**Picking, from crystals of space group I4/mmm, a crystal with a chosen density**

Using VASP 6.6.1 and PBEsol, the density of 9 crystals of space group I4/mmm is calculated candidate by candidate until one reaches 5.2 g/cm³ within 0.3 g/cm³. For every candidate, the mean atomic mass is known in advance:

| candidate | mean atomic mass (u) |
|---|---|
| Pb3Se2S | 135.27 |
| BaIr2P2 | 116.74 |
| Fe4Ni4Ir | 72.26 |
| Mg3Sn2As2O2 | 54.69 |
| Si2C | 22.73 |
| V7Cu | 52.52 |
| Sr3Zr2O7 | 46.44 |
| Zr2Ta3N5 | 79.53 |
| HfPd2 | 130.44 |

Since earlier results for crystals of space group I4/mmm show that a higher mean atomic mass mostly comes with a higher density, the mean atomic mass serves as a guide.

We begin with Si2C and obtain 2.4 g/cm³. As the value falls short of the target, the next candidate should have a higher mean atomic mass. This is Mg3Sn2As2O2, at 54.69 u, which gives 5.2 g/cm³. That result matches the target of 5.2 g/cm³, and the search stops after two runs.